### Searching among crystals of four elements for a given volume per atom

The task is to find which of 11 crystals of four elements has a volume per atom of 18.1 Å³, within 0.7 Å³. The volume per atom is calculated with vdW-DF-C09 in SIESTA 5.4.2, one candidate at a time.

What we know in advance is the mean atomic mass of each candidate, shown in the table below.

```
candidate,structure,mean atomic mass (u)
MgZnCd2Se4,Cm,79
HfNb2MoC4,C2/m,64
Ca2TiSnO6,P4/mmm,34
Mg2HfTiO6,Fm-3m,37
Al3In3Co2Ag2,Pm,76
GaSbTeSe2,C2/m,95
Si2Ge3SnN8,Pm,36
MgZnCd2Te4,Cm,103
Sc2GeSb2Te7,P-3m1,108
Al4CoNi2Ir,Pmmm,60
Ga2InSbAs2,P3m1,88
```

For crystals of four elements, previous results indicate that the mean atomic mass and the volume per atom tend to rise together, those with a higher mean atomic mass mostly having a larger volume per atom. We use this to pick candidates.

Starting with Ca2TiSnO6, we find a volume per atom of 12.4 Å³. The result lies below the target. We therefore turn to a crystal with a higher mean atomic mass, namely Al4CoNi2Ir (60 u), and obtain 12.3 Å³. With Al4CoNi2Ir the value moved the wrong way. The mean atomic mass guides the search, but it does not decide everything, and we carry on. To bring the value up, we move to a higher mean atomic mass and take MgZnCd2Se4, at 79 u. The calculation gives 26.7 Å³. The two latest results, taken on a straight line, point to a mean atomic mass of roughly 68 u. We choose HfNb2MoC4, whose mean atomic mass of 64 u is the nearest remaining, and obtain 11.2 Å³. A linear estimate from the last two results places the target near a mean atomic mass of 71 u. The closest candidate left is Al3In3Co2Ag2, with 76 u. It yields 17.7 Å³. This crystal is therefore the one we were looking for.